Task: find the pressure at which MgCdTe2 (P3m1) has a mean nearest-neighbour distance of 2.787 Å ± 0.007 Å, using optB88-vdW in SIESTA 5.4.2. Runs can be done only at 0, 2, 4 and 8 GPa.

We start at 0 GPa and obtain 2.832 Å. The current result is too high. Because pressure usually brings the atoms closer together, the step goes to 4 GPa. It gives 2.746 Å. A straight line through the last two results points to roughly 2.1 GPa. We take 2 GPa, the nearest setting available, and get 2.783 Å. That meets the target 2.787 Å within the tolerance. Search complete after three runs.